The aim was to find, among 9 point defects in crystals that contain aluminium, a crystal whose maximum gap near the Fermi level is 0.582 eV to within 0.050 eV. Each candidate was calculated separately using PBE in VASP. The distance to the site's neighbours of each candidate is known from earlier calculations and is listed below.

```
candidate	crystal structure	defect	mean distance to neighbours (Å)
Al3Ga2As3P2	Cm	12.5% S	2.477
YAl3N4	C2/m	Cd-doped, cell of 32 atoms	2.367
AlGa3AsP3	Amm2	Pb-doped, cell of 32 atoms	2.704
Al3Ga3AsP5	P1	Be-doped, cell of 36 atoms	2.216
Al3Ga2SbAs4	R3m	Zn-doped, cell of 30 atoms	2.491
AlGa3As3P	Cm	Zn-doped, cell of 32 atoms	2.435
AlP	wurtzite	C-doped, cell of 36 atoms	2.009
Al4SbAs3	R3m	Te-doped, cell of 32 atoms	2.740
Al5GaP6	C222	20% Si	2.307
```

For point defects in crystals that contain aluminium, previous results indicate that the distance to the site's neighbours and the maximum gap near the Fermi level tend to move in opposite directions: where the distance to the site's neighbours is larger, the maximum gap near the Fermi level is mostly smaller. This informs the order of candidates.

1. Starting with C-doped AlP, the result is 1.933 eV.
2. The value is too high. Moving to a larger distance to the site's neighbours, the next candidate was Zn-doped Al3Ga2SbAs4, with 2.491 Å, and it gave 0.372 eV.
3. A linear estimate from the last two results points to a distance to the site's neighbours near 2.426 Å. The closest remaining candidate is Zn-doped AlGa3As3P, at 2.435 Å, which gives 0.614 eV.

The result agrees with 0.582 eV, which identifies this crystal as the one sought.